Finding a crystal of the required maximum zone-centre phonon frequency without LO shift among crystals that contain magnesium

We are looking for a crystal with a maximum zone-centre phonon frequency without LO shift of 451.1 cm⁻¹, give or take 10.0 cm⁻¹, among 9 crystals that contain magnesium. Each candidate is calculated in turn with r2SCAN+D3(BJ), using VASP. For each candidate, the mean nearest-neighbour distance from previous calculations is listed below.

| candidate | structure | mean nearest-neighbour distance (Å) |
|---|---|---|
| Mg2AsCl | P3m1 | 2.513 |
| MgGeAs2 | Pna2_1 | 2.458 |
| Mg2In2Te2S3 | P-3m1 | 2.562 |
| MgSnN2 | P3m1 | 2.042 |
| Mg2Ga2Te2S3 | P-3m1 | 2.427 |
| Mg2Al2Te2S3 | P-3m1 | 2.419 |
| MgTe | R-3m | 2.779 |
| Mg3P2 | P-3m1 | 2.563 |
| MgI2 | CdI2 type | 2.917 |

The choice is steered by earlier results for crystals that contain magnesium, in which mean nearest-neighbour distance and maximum zone-centre phonon frequency without LO shift mostly move in opposite directions, a larger mean nearest-neighbour distance going with a lower maximum zone-centre phonon frequency without LO shift.

1. Starting with MgSnN2: 675.0 cm⁻¹.
2. Too high. Moving to a larger mean nearest-neighbour distance, we try Mg2Ga2Te2S3 (2.427 Å), which gives 448.7 cm⁻¹.

This crystal is the one sought, and the search ends.